Aim of this experiment: find the pressure that brings the volume per atom of BiSbTe2O2 (Cmmm) to 24.063 Å³ (tolerance 0.090 Å³). Method: PBE, as implemented in the unnamed plane-wave code. No settings other than 0, 1.5, 3, 4.5 and 6 GPa can be used for a run.

At 0 GPa, the first calculation gives 24.558 Å³. Known from physics: pressure lowers the volume per atom. With the current value too high, the search moves to 1.5 GPa and obtains 24.002 Å³. That is close enough to the target, and no further run is needed.